Solving for the share of Sn replaced by Ge at which SiSn (zinc blende) reaches a target Poisson's ratio

The target is a Poisson's ratio of 0.207 for SiSn (zinc blende), within 0.002. The setting to vary is the share of Sn replaced by Ge. Each run uses r2SCAN in VASP 6.6.1. The available settings are 0, 25, 50, 75 and 100 %. No others can be used.

A run at 100 % comes first. It returns 0.197. An extreme setting was tried first. The value there is too low. Only one direction is left open. Setting 50 % is run next. It yields 0.215. The linear estimate from the last two runs is about 72 %. We run the nearest setting, 75 %. The result is 0.208. This is within tolerance. The answer is 75 %, where the value is 0.208. The search used three runs.